Goal: find the biaxial strain in its plane at which GaS (single layer) has a film height of 4.563 Å, within 0.008 Å. We use PBE calculations in VASP. Values are available at 0, +1.2, +2.4 and +4.8 %. Other settings have no entries.

We start at +4.8 %. This gives 4.489 Å.
The first run used a setting at one end of the range. Its result was too low. Only settings on one side are left. The next run uses +1.2 % and gives 4.606 Å.
A straight line through the last two runs reaches the target at about +2.5 %. The nearest available setting is +2.4 %. It gives 4.567 Å.
The result is within the tolerance, so no further run is needed.

Below is the full list of runs, in the order they were made.

| strain (%) | height (Å) |
|---|---|
| 4.8 | 4.489 |
| 1.2 | 4.606 |
| 2.4 | 4.567 |